We search for the share of B replaced by Al that brings the mean nearest-neighbour distance of BAs (zinc blende) to 2.166 Å ± 0.020 Å. All runs use MACE-MPA-0 in MACE 0.3.16. The available settings are 0, 25, 50, 75 and 100 %. No other settings can be run.

First run: 75 %, giving 2.281 Å. The value is too high, and the direction is not yet known. A run at 25 % gives 2.160 Å. This lies within the tolerance. The search stops here, after two runs.